The density of 9 crystals that contain oxygen is to be calculated with r2SCAN in the unnamed code, one candidate at a time, until one meets 6.45 g/cm³ within 0.10 g/cm³. For each candidate, the mean atomic mass is already available, as shown in the following table.

| candidate | structure | mean atomic mass (u) |
|---|---|---|
| SrVO3 | cubic perovskite | 37.31 |
| SiO2 | I4_1/amd | 20.03 |
| PbO2 | P4_2/nmc | 79.73 |
| Zr3O | P6_322 | 72.42 |
| MgO2 | Pa-3 | 18.77 |
| SnO2 | R3m | 50.24 |
| TiO3 | Cu3Au type | 23.97 |
| BiClO | P4/nmm | 86.81 |
| Ba2SeO | R-3m | 92.41 |

Previous results for crystals that contain oxygen suggest that their density mostly rises with the mean atomic mass, being higher where the mean atomic mass is higher. This relation guided which candidates were tried.

The first candidate is SiO2, whose density comes out as 3.90 g/cm³. The result is below the target, so Zr3O, with a higher mean atomic mass of 72.42 u, is calculated next and gives 6.69 g/cm³. With the result too high, the search moves to SnO2, whose mean atomic mass of 50.24 u is lower, and obtains 6.44 g/cm³. The search ends with SnO2, whose result of 6.44 g/cm³ meets the target of 6.45 g/cm³, after three runs.